We seek the pressure at which the volume per atom of Sn2CO6 (C222) reaches 14.86 Å³ within 0.20 Å³, using calculations with PBE in VASP. Runs exist for 0, 3, 6 and 12 GPa and for no other setting.

Starting at 0 GPa, the result is 16.87 Å³. As pressure lowers the volume per atom and the result so far is too high, the search moves to 6 GPa, giving 14.89 Å³. The target of 14.86 Å³ is thus met within tolerance, after two runs.